**Search over the biaxial strain in the (010) plane for a specified density in AlIn2SbAs2 (Imm2)**

For AlIn2SbAs2 (Imm2), we look for the biaxial strain in the (010) plane giving a density of 4.75 g/cm³, accepting results within 0.02 g/cm³. The calculations use PET-OMat-S in UPET 0.3.1. Calculations can be carried out only at -2.4, -1.2, 0, +1.2 and +2.4 %, so any answer is restricted to these settings.

A first calculation at +1.2 % returns 4.84 g/cm³. Because stretching a crystal usually lowers its density and the current value is too high, the workflow selects +2.4 % as the next setting. It returns 4.76 g/cm³. The result is close enough to 4.75 g/cm³, and the search stops here after two runs.